**Screening films that contain tin for a chosen surface energy**

Of 9 films that contain tin, one was sought with a surface energy of 0.686 J/m², within 0.020 J/m². The surface energy was calculated candidate by candidate, using PBE in GPAW. The table below records the mean nearest-neighbour distance of the candidates, taken from earlier calculations.

```
candidate     crystal structure    film  mean nearest-neighbour distance (Å)
CuSn(10-10)           NiAs type   7.3 Å                                 2.58
AuSn4(001)                 Ccce  13.3 Å                                 2.84
CdSnO3(001)                Pnma   5.6 Å                                 2.07
Li5Sn2(0001)               R-3m  19.8 Å                                 2.83
SnO2(100)                rutile   4.8 Å                                 2.03
AgSn2(111)             fluorite  11.8 Å                                 2.90
CuPtSn2(010)               Pnnm   3.6 Å                                 2.65
Li2AgSn(110)              F-43m   9.3 Å                                 2.75
GaCo2Sn(110)             P4/mmm   8.6 Å                                 2.52
```

Previous results for films that contain tin had shown that the surface energy was mostly lower where the mean nearest-neighbour distance was larger. This was used to pick candidates.

The search began with AgSn2(111). Result: 0.408 J/m². Result too low. Moved to a smaller mean nearest-neighbour distance with GaCo2Sn(110) (2.52 Å): 0.834 J/m². The last two results, joined by a straight line, placed the target near a mean nearest-neighbour distance of 2.65 Å. The nearest candidate left, CuPtSn2(010) at 2.65 Å, was run next and gave 0.734 J/m². A linear estimate gave a mean nearest-neighbour distance of about 2.71 Å for the target. Among the remaining crystals, Li2AgSn(110) (2.75 Å) came nearest. It gave 0.682 J/m². The value fell within the tolerance, so the search ended with this crystal.